### Search over biaxial strain in the (001) plane for the volume per atom of SrScSi2Sn2 (Amm2)

For SrScSi2Sn2 (Amm2), the biaxial strain in the (001) plane is sought at which the volume per atom equals 22.39 Å³ to within 0.02 Å³. The runs are done with PBEsol in Quantum ESPRESSO 7.5. The available settings are limited to -1.5, -1, -0.5 and 0 %.

A first calculation at 0 % yields 22.76 Å³. So far the value was too high. The next setting, -1 %, lies on the side indicated by the fact that stretching a crystal usually gives it more volume. Its result was 22.51 Å³. A straight line through the last two runs reaches the target at about -1.48 %. The nearest available setting, -1.5 %, gives 22.39 Å³. This meets the target of 22.39 Å³ within the tolerance, and the search stops after three runs.